## Tuning the strain normal to the plane of NbN (I4_1md) by biaxial strain in the (001) plane

Target: strain normal to the plane of NbN (I4_1md) equal to -1.103 %, within 0.100 %. The biaxial strain in the (001) plane needed is found from PBEsol calculations in VASP 6.6.1. The available settings are limited to -2.4, -1.2, +1.2 and +2.4 %.

Run 1, at -1.2 %: 0.583 %. The value so far is too high. Since a crystal that is stretched in a plane usually gets thinner across it, the next setting was taken on the side this indicates: +2.4 %, which gave -1.086 %. This falls within the tolerance, so no further settings were tried.